# Screening crystals of space group P6_3/mmc for a given band gap

This section describes a search among 9 crystals of space group P6_3/mmc for a band gap of 1.57 eV, within a tolerance of 0.07 eV. Each candidate was calculated in turn with HSE06 as implemented in VASP 6.6.1. The crystal structures used here had been relaxed beforehand with r2SCAN+D3(BJ).

Before the search, the mean atomic mass of each candidate was already available. It is listed below.

| candidate | mean atomic mass (u) |
|---|---|
| InS | 73.44 |
| InTe | 121.21 |
| RuSe2 | 86.34 |
| InSe | 96.90 |
| WS2 | 82.65 |
| BiI | 167.94 |
| RuS2 | 55.06 |
| MoS2 | 53.36 |
| GeC | 42.32 |

Earlier results for crystals of space group P6_3/mmc show that those with a higher mean atomic mass mostly have a smaller band gap. We use this to guide the choice of candidates.

The first candidate is InS, whose band gap comes out as 1.74 eV.

Since the result is too high, we moved to a higher mean atomic mass and calculated WS2 (82.65 u), obtaining 1.60 eV.

WS2 meets the target with 1.60 eV, after two runs.